### Finding the biaxial strain in the (001) plane at which Sn7C (P-43m) reaches a target density

In this protocol the biaxial strain in the (001) plane is varied until the density of Sn7C (P-43m), calculated with PBE in the unnamed plane-wave code, matches 5.80 g/cm³ within 0.01 g/cm³. The setup permits computations at -4.5, -3, -1.5 and 0 %, and no further settings are included in the series.

A first calculation at 0 % gives a value of 5.68 g/cm³. As the current result is too low and stretching a crystal usually lowers its density, the search continues on the side this indicates, with −1.5 %. That run gives 5.74 g/cm³. The linear estimate from the last two runs places the target at roughly −3.0 %, so the next run is made at −3 %, the nearest setting available. It gives 5.80 g/cm³. Since this falls inside the tolerance, the search ends, after three runs in total.